## Biaxial strain in the (001) plane and the volume per atom of AlGaIn2O6 (Cm)

This section asks one question. What biaxial strain in the (001) plane gives AlGaIn2O6 (Cm) a volume per atom of 12.741 Å³, within 0.030 Å³? Runs with MACE-MPA-0 in MACE 0.3.16 settle it. The calculations can be done at -0.75, 0, +0.75 and +1.5 % only.

First, a run at -0.75 %. It gives 12.397 Å³.

The current result is too low. Because stretching a crystal usually gives it more volume, the search turned to 0 %, which gave 12.524 Å³.

A straight line through the last two runs reaches the target at about +1.28 %. The nearest available setting is +1.5 %. It gives 12.789 Å³.

The runs at 0 % and +1.5 % bracket the target. So we try +0.75 %, which lies between them. The result is 12.655 Å³.

Two neighbouring settings, +0.75 % and +1.5 %, bracket the target of 12.741 Å³. Their results both fall outside the tolerance. No other settings lie between them. The best is +1.5 %, with 12.789 Å³. Interpolating in a straight line gives about +1.23 %.